Given 11 crystals of three elements, we look for one whose effective electron mass equals 0.307 mₑ within 0.020 mₑ, calculating candidates one by one with PBEsol in VASP.

From earlier calculations, the candidates have the following band gap:

```
candidate         band gap (eV)
CsPbI3 (P4/mbm)            1.32
Li4ZnP2 (R-3m)             0.73
LaTaO4 (Cmc2_1)            3.32
NaLiS2 (C2/m)              1.36
AlGa4As5 (R3m)             0.60
Mg3CdO4 (P3m1)             1.17
Al3GaSb4 (P-43m)           0.42
RbPF6 (R-3)                7.24
Cd2PbTe3 (P3m1)            0.95
B4P3N (P-43m)              0.44
Sc3In5N8 (P222)            1.11
```

In earlier results for crystals of three elements, crystals with a larger band gap mostly have a larger effective electron mass. This rule, which applies to crystals of three elements, directs the search.

A first calculation, for Sc3In5N8, yields an effective electron mass of 0.242 mₑ. The result is below target, so a larger band gap is called for. NaLiS2 has 1.36 eV and comes out at 0.534 mₑ. This result is too high. A crystal with a smaller band gap is tried next. That is Mg3CdO4, with a band gap of 1.17 eV. It gives 0.314 mₑ. The search therefore ends with this crystal.